# The biaxial strain in the (0001) plane at which NbCoSe4 (P-6m2) attains a given mean nearest-neighbour distance

The question is at which biaxial strain in the (0001) plane the mean nearest-neighbour distance of NbCoSe4 (P-6m2) reaches 2.5027 Å, within 0.0007 Å. Calculations with vdW-DF-C09 in SIESTA provide the answer. Only the settings -1.5, -1, -0.5 and 0 % can be examined, as the runs are restricted to these values.

A first run at 0 % produces 2.5046 Å.

It is known that stretching a crystal usually moves its atoms apart. As the result so far was too high, the search continued with -0.5 %, yielding 2.5010 Å. The search thus closes without a match. The results at -0.5 % and 0 % lie on either side of the target of 2.5027 Å, with -0.5 % the nearer at 2.5010 Å, but neither is within the tolerance. Joining the two results by a straight line puts the target at approximately -0.26 %.